## Searching among crystals of space group P-31m for a wanted bulk modulus

The task is to find, among 8 crystals of space group P-31m, one whose bulk modulus is 91 GPa, within 8 GPa. Candidates are calculated one after another with PET-MAD-S 1.6 in UPET. The candidates and their formation energy, as found in earlier calculations, are these:

```
candidate    formation energy (eV/atom)
Zr10ZnCdPb6                      −0.406
Zr10AlGaSi6                      −0.794
Ta2C                             −0.692
Ta2N                             −1.050
NbMoN2                           −0.858
Zr10AlGaSb6                      −0.840
Zr10AlGaPb6                      −0.496
Nb5MoN6                          −1.057
```

We choose candidates with one rule in mind: in earlier results for crystals of space group P-31m, those with a higher formation energy mostly had a lower bulk modulus.

First up is NbMoN2, which gives 295 GPa. The last value is too high. A higher formation energy points to Zr10ZnCdPb6, at −0.406 eV/atom, which gives 91 GPa. That matches the target within the tolerance. This crystal is the one we were looking for.